**Screening films with (100) faces by their electron affinity**

The task is to find, among 11 films with (100) faces, a crystal whose electron affinity is 3.3 eV, allowing a deviation of 0.1 eV. We calculate the candidates one after another with HSE06@PBE in GPAW. The geometry of each crystal was fixed in advance by a relaxation with r2SCAN. The table below lists the band gap of each candidate, as known from earlier calculations.

| candidate | crystal structure | film | band gap (eV) |
|---|---|---|---|
| SiO2(100) | I4_1/amd | 3.5 Å | 7.015 |
| SnO2(100) | rutile | 12.1 Å | 2.989 |
| Al2B3As5(100) | C2 | 8.2 Å | 1.246 |
| Si3Sn(100) | P2/m | 5.7 Å, H-capped | 1.985 |
| LiC(100) | Immm | 9.1 Å | 4.661 |
| MgZn2Te3(100) | Imm2 | 10.9 Å | 2.698 |
| HfO2(100) | I4_1/amd | 4.0 Å | 5.926 |
| CaLaAlO4(100) | I4mm | 9.3 Å | 4.164 |
| Cd5SeS4(100) | Imm2 | 6.2 Å | 2.539 |
| AlGa2As3(100) | Imm2 | 4.0 Å | 2.453 |
| LaHS(100) | P4/nmm | 16.3 Å | 1.423 |

Among films with (100) faces, a larger band gap has mostly gone together with a smaller electron affinity in earlier results. This helps us decide which candidate to try next.

The first candidate is MgZn2Te3(100), with a calculated electron affinity of 3.1 eV. The result lies below the target. We therefore turn to AlGa2As3(100), which has a smaller band gap of 2.453 eV, and obtain 3.3 eV. This crystal therefore meets the target of 3.3 eV, and the search is complete. It took two runs.